To settle which strain along [100] under uniaxial stress yields a density of 7.005 g/cm³ for SnPbTeSe (P4/mmm), within 0.005 g/cm³, a series of PET-MAD-S 1.6 calculations was run in UPET. Runs are available at -1.5, 0, +1.5 and +3 % and at no other settings.

The first run, at +3 %, gives 6.974 g/cm³.

So far the result is too low. Physics offers a guide here: stretching a crystal usually lowers its density. Following that hint, the next run uses +1.5 % and yields 7.003 g/cm³. That is within the tolerance, so the search ends there, after two runs.